The mean nearest-neighbour distance of Ni (fcc) depends on the biaxial strain in the (111) plane. Target: 2.4373 Å, tolerance 0.0020 Å. Each run is a PBEsol calculation in Quantum ESPRESSO. The calculations cover -1.5, -1, -0.5 and 0 %. No other settings are available.

We begin at 0 % and get 2.4485 Å. Current result: too high. From physics, stretching a crystal usually moves its atoms apart. So the search moves to −1 %. Result: 2.4240 Å. The last two points, joined by a straight line, hit the target near −0.46 %. Next run: −0.5 %. Result: 2.4363 Å. This is within the tolerance. The search ends after three runs.